Using PBEsol in VASP, we searched for the pressure giving a Grüneisen parameter of 1.322 for ScAs (rock salt), to within 0.010. The available runs covered 0, 5, 10 and 15 GPa and no other settings.

The first run, at 0 GPa, gave 1.487. With the first run at one end of the range and its value too high, the remaining settings all lay on one side. We ran 10 GPa next and obtained 1.327. This was within the tolerance, and the search ended after two runs.